**Selecting from single layers that contain nitrogen by band gap**

This search goes through 10 single layers that contain nitrogen to find one with a band gap of 2.797 eV within 0.090 eV. The calculations use PBE in VASP 6.6.1, one crystal at a time.

The following table lists the mean nearest-neighbour distance of each candidate, taken from earlier calculations.

| candidate | mean nearest-neighbour distance (Å) |
|---|---|
| B4PN3 | 1.5178 |
| Ge2BrN | 2.1591 |
| ZrBrN | 2.3614 |
| In2NCl | 2.2095 |
| TaBrN | 2.2922 |
| GaAlN2 | 1.8163 |
| Sb3AsN4 | 2.0095 |
| Ga3AlN4 | 1.8284 |
| Zn2NCl | 2.0692 |
| SbAs3N4 | 1.9287 |

In earlier results for single layers that contain nitrogen, crystals with a larger mean nearest-neighbour distance were mostly found to have a smaller band gap. This is taken into account when selecting the next candidate. Starting with Ge2BrN, we obtain a band gap of 0.728 eV. The result lies below the target. We therefore move to a smaller mean nearest-neighbour distance and calculate B4PN3 (1.5178 Å), which yields 2.824 eV. This is the crystal that was looked for, so the search ends here.